We search 12 crystals of space group Fmmm that contain molybdenum for a mean nearest-neighbour distance of 2.7410 Å, within 0.0020 Å. One candidate is calculated at a time, with PBE in VASP.

Candidates and their known mean atomic mass:

```
candidate  mean atomic mass (u)
TiMo2                      79.9
W4Mo                      166.3
WMo4                      113.5
NbW2Mo2                   130.5
TiMo4                      86.3
VMo2Si6                    45.7
AgMo4                      98.3
W3Mo2                     148.7
TaMo2                     124.3
NbMo2                      94.9
W5Mo2                     158.7
WMo2                      125.2
```

For crystals of space group Fmmm that contain molybdenum, earlier results link the two properties. Those with a higher mean atomic mass mostly have a larger mean nearest-neighbour distance. The next candidate is chosen on this basis. First candidate: W5Mo2. Result: 2.7481 Å. This is too high. So a crystal with a lower mean atomic mass is next: NbW2Mo2, with 130.5 u. It gives 2.7407 Å. The target is met by NbW2Mo2, with 2.7407 Å, after two runs.